What strain along [001] under uniaxial stress puts the density of NiPdGe2 (P2_1/m) at 8.739 g/cm³? Within 0.005 g/cm³ is good enough. We try settings one by one with r2SCAN in the unnamed code. We can't pick any setting we like. We can run at -3.6, -2.4, -1.2 and 0 %, and only there.

Let's begin at −1.2 %. We get 8.771 g/cm³. So far the value is too high. We know that stretching a crystal usually lowers its density. So the next setting is 0 %. It gives 8.738 g/cm³. This one is within the tolerance. So we are finished. It took two runs.